The target is an ionisation energy of 5.633 eV, within 0.030 eV, among 8 films that contain gallium. Calculations with revPBE+D3(BJ) in CP2K were done for one candidate at a time. The geometries come from an earlier relaxation with PBEsol.

For each of the candidates, the band gap is known from previous calculations. These values are given below.

| candidate | crystal structure | film | band gap (eV) |
|---|---|---|---|
| GaN(10-10) | wurtzite | 11.0 Å | 1.704 |
| AlGaBP3(010) | Imm2 | 7.2 Å | 0.259 |
| GaAlAs2(11-20) | R3m | 8.0 Å | 1.105 |
| GaIn3AsN3(11-20) | P3m1 | 3.6 Å | 1.467 |
| Ga2InN3(100) | Cmc2_1 | 5.0 Å | 1.262 |
| Ga3InAs2P2(010) | Cm | 8.0 Å | 1.220 |
| Al2Ga2InAs5(100) | I-4m2 | 8.1 Å | 1.013 |
| La2AlGaO6(100) | I4/m | 5.4 Å | 3.446 |

Among films that contain gallium, previous results show that the ionisation energy is mostly higher where the band gap is larger, so the choice was guided by the band gap.

I began with AlGaBP3(010), which gives 4.958 eV.

The result falls short of the target, so GaN(10-10) was chosen for its larger band gap (1.704 eV). It gives 5.565 eV.

As this is too low, a crystal with a larger band gap was needed, and La2AlGaO6(100), at 3.446 eV, gives 5.627 eV.

As this falls within the tolerance, this crystal is the one sought, and no further crystals were examined.